## Searching crystals of space group I-4 that contain oxygen for a chosen elastic constant C33

This search goes through 10 crystals of space group I-4 that contain oxygen to find one with an elastic constant C33 of 147.05 GPa, within 7.00 GPa. The elastic constant C33 is calculated with MACE-MPA-0 in MACE, one candidate at a time.

Before we start, let's look at the volume per atom of each candidate, as found in earlier calculations.

```
candidate   volume per atom (Å³)
LaScTaNbO8                12.943
ZnCu2SnO4                 13.242
Zn4SiSnO8                 12.888
BPO4                      11.070
AlPO4                     16.383
RbLaAu4O8                 15.122
Zr2HfNbO8                 11.505
GaPO4                     16.017
AlNO4                     11.343
ScNbGe2O8                 10.401
```

Here a trend helps: among crystals of space group I-4 that contain oxygen, a larger volume per atom mostly goes with a lower elastic constant C33, according to earlier results. This guides which candidate to try next.

1. The first candidate is AlNO4, and its elastic constant C33 comes out as 105.05 GPa.
2. Because the result is too low, we choose ScNbGe2O8, whose volume per atom of 10.401 Å³ is smaller. Its result is 245.44 GPa.
3. Next, we draw a straight line through the last two results. It meets the target near a volume per atom of 11.061 Å³, so we take BPO4, the closest remaining candidate at 11.070 Å³, and get 148.17 GPa.

This is the crystal we were looking for, so the search is finished.